One of 10 crystals of three elements is wanted whose bulk modulus is 46.41 GPa within 7.00 GPa. The bulk modulus comes from PET-OMat-S runs in UPET 0.3.1, one crystal per run. Earlier calculations give the following mean nearest-neighbour distances for the candidates.

| candidate | mean nearest-neighbour distance (Å) |
|---|---|
| Ti3Cu7Mo3 (R3m) | 2.5035 |
| Nb7MoN8 (P2/m) | 2.1801 |
| Sr3Mg3N4 (P2/m) | 2.2032 |
| ZnNi2Ge (Heusler) | 2.5162 |
| Li2VTe2 (P-4m2) | 2.7668 |
| Hf5SiN8 (F-43m) | 2.0126 |
| LiAsSe2 (R-3m) | 2.7373 |
| FeCo2Pd (Pmmm) | 2.4902 |
| Ba2SeS (P4/mmm) | 3.2880 |
| TaGeC2 (R3m) | 2.0418 |

In earlier results for crystals of three elements, mean nearest-neighbour distances and bulk moduli mostly move in opposite directions: a larger mean nearest-neighbour distance, a lower bulk modulus. The selection follows this trend.

1. Starting with Sr3Mg3N4, the bulk modulus comes out at 66.43 GPa.
2. Too high, so next comes a crystal with a larger mean nearest-neighbour distance: FeCo2Pd, at 2.4902 Å. It gives 147.18 GPa.
3. With FeCo2Pd the result moved the wrong way, which shows that the mean nearest-neighbour distance does not account for everything. Since that is too high, Li2VTe2, with a larger mean nearest-neighbour distance of 2.7668 Å, is next. Result: 24.32 GPa.
4. The linear estimate is a mean nearest-neighbour distance of about 2.7171 Å. Of the remaining candidates, LiAsSe2 comes closest with 2.7373 Å, and it gives 43.13 GPa.

This crystal is the one sought, and the search ends here.